A crystal with a target surface energy among films with (0001) faces that contain tin

The target is a surface energy of 0.77 J/m², within 0.02 J/m², among 11 films with (0001) faces that contain tin. Each candidate's surface energy is calculated in turn with PET-OMAD-S in UPET. Previous calculations provide the mean nearest-neighbour distance for all candidates, as follows:

| candidate | crystal structure | film | mean nearest-neighbour distance (Å) |
|---|---|---|---|
| BaSn3(0001) | P6_3/mmc | 8.1 Å | 3.118 |
| Pt2Sn3(0001) | P6_3/mmc | 13.0 Å | 2.705 |
| Sn3N4(0001) | P6_3/m | 3.4 Å | 2.016 |
| HgSn3(0001) | P6_3/mmc | 5.5 Å | 3.192 |
| HfSn2(0001) | P6_222 | 10.3 Å | 2.936 |
| Mg3Sn(0001) | P6_3/mmc | 10.3 Å | 3.089 |
| InAuSn(0001) | R-3m | 15.3 Å | 2.843 |
| WSn2(0001) | P6_222 | 15.0 Å | 2.786 |
| Li5Sn2(0001) | R-3m | 19.8 Å | 2.768 |
| ZnSnO3(0001) | R-3 | 14.0 Å | 1.993 |
| ScSn3(0001) | P6_3/mmc | 8.4 Å | 3.046 |

Among films with (0001) faces that contain tin, a larger mean nearest-neighbour distance has mostly gone with a lower surface energy in earlier results. That guided the choice here.

1. The first candidate is InAuSn(0001), with a surface energy of 0.47 J/m².
2. The result is below the target, so I took Pt2Sn3(0001), with a smaller mean nearest-neighbour distance of 2.705 Å. It gives 0.84 J/m².
3. A linear estimate through the last two results puts the mean nearest-neighbour distance at about 2.731 Å. The nearest remaining crystal, Li5Sn2(0001) at 2.768 Å, gives 0.78 J/m².

Li5Sn2(0001) gives 0.78 J/m², which meets the target. The search took three runs.